**Target volume per atom for AlCo2Pb2 (P-3m1): scan of biaxial strain in the (0001) plane**

Sought: the biaxial strain in the (0001) plane at which AlCo2Pb2 (P-3m1) has a volume per atom of 18.14 Å³, within 0.02 Å³. Calculations with LDA in VASP. Runs are possible only at -1, 0, +1 and +2 %.

The first run, at 0 %, gives 18.26 Å³.

It is known that stretching a crystal usually gives it more volume. With the value too high, this favours -1 %, which gives 18.14 Å³. The search is complete after two runs, as this result lies within tolerance.